Finding the strain along [001] under uniaxial stress that gives ZnSiN2 (Pna2_1) a target volume per atom

At which strain along [001] under uniaxial stress does the volume per atom of ZnSiN2 (Pna2_1) reach 10.24 Å³, within 0.01 Å³? You answer this with PBEsol calculations in GPAW. Only the settings -3, -2, -1 and 0 % are available for runs.

The search begins at 0 %, which gives 10.30 Å³. So far the result is too high. We know that stretching a crystal usually gives it more volume. This tells us which side to search, and the next run uses -1 %, which gives 10.24 Å³. This lies within the tolerance, so the search stops.